## Which of the crystals of 5 elements has the volume per atom we need

To find which of 9 crystals of 5 elements has a volume per atom within 0.5 Å³ of 10.7 Å³, I calculated the candidates in turn with PBE, using the unnamed code. These are the candidates, each with its known mean atomic mass:

\begin{tabular}{lrr}
\hline
candidate & structure & mean atomic mass (u) \\
\hline
Si3Ge4SnPbC & Cm & 71.3 \\
Zn4Cd2TeSe2S3 & Cm & 72.3 \\
Sc2AlGaInN5 & Cm & 37.1 \\
AlGa3SbAsP2 & Cm & 61.8 \\
Mg2ZnCd3Se5S & P3m1 & 73.2 \\
Mg5ZnAl3GaO12 & Cm & 24.1 \\
SrLaCuTeO6 & F-43m & 51.4 \\
BaCaHfTiO6 & F-43m & 50.0 \\
Li4Mg2ZnCdAg8 & P2/m & 69.8 \\
\hline
\end{tabular}

The choice was guided by earlier results on crystals of 5 elements: those with a higher mean atomic mass mostly also have a larger volume per atom. The first candidate was Si3Ge4SnPbC. Its volume per atom is 22.3 Å³. Too high. Next I took Sc2AlGaInN5, whose mean atomic mass is lower (37.1 u), and got 11.0 Å³. So this is the crystal I was looking for, and I stopped after two runs.